The search looks among 12 crystals that contain germanium for one with a maximum zone-centre phonon frequency without LO shift of 424.26 cm⁻¹ ± 20.00 cm⁻¹. Candidates are calculated one by one with SevenNet-l3i5 in SevenNet. The mean atomic mass of each candidate is known in advance:

| candidate | mean atomic mass (u) |
|---|---|
| Cu3Si2GeP6 (C2) | 42.11 |
| Ru4Si3Ge (P2_1) | 70.15 |
| HgGeO3 (R32) | 64.24 |
| NiPd2SiGe2 (P-4m2) | 74.15 |
| Mg2SiGeO6 (Cc) | 24.53 |
| TaSi7Ge4C4 (P3m1) | 44.76 |
| NiRuGe2 (P4/mmm) | 76.26 |
| TiWSi2Ge2 (C2) | 72.19 |
| GeSb2S4 (I-4m2) | 63.48 |
| Ti3CoPd2Ge3 (Amm2) | 70.36 |
| CuGeO2 (Cmc2_1) | 42.04 |
| TaNb3In2Ge4Sb2 (I4mm) | 101.95 |

Earlier results show a trend for crystals that contain germanium. Those whose mean atomic mass is higher mostly have a lower maximum zone-centre phonon frequency without LO shift, and this guides the selection.

We start with TaSi7Ge4C4: 836.33 cm⁻¹.

Above target, so the search moves to NiPd2SiGe2, with a higher mean atomic mass (74.15 u), and obtains 326.99 cm⁻¹.

A straight line through the last two results puts the target at a mean atomic mass of about 68.54 u. Of the remaining crystals, Ru4Si3Ge comes nearest (70.15 u) and gives 436.32 cm⁻¹.

With this result the crystal in question is found, after three runs.